The exercise asked at which strain along [1-100] under uniaxial stress the volume per atom of NaSn2As2 (R-3m) reached 25.34 Å³, within 0.02 Å³. Calculations with PET-OMAD-S in UPET were used to answer it. Calculations were limited to the settings -1.2, 0, +1.2 and +2.4 %.

A first run was made at 0 %. It gave 25.48 Å³.

The result so far was too high. Since stretching a crystal usually gives it more volume, the next run used −1.2 %, which gave 25.35 Å³.

With 25.35 Å³ at −1.2 %, the target of 25.34 Å³ was met after two runs.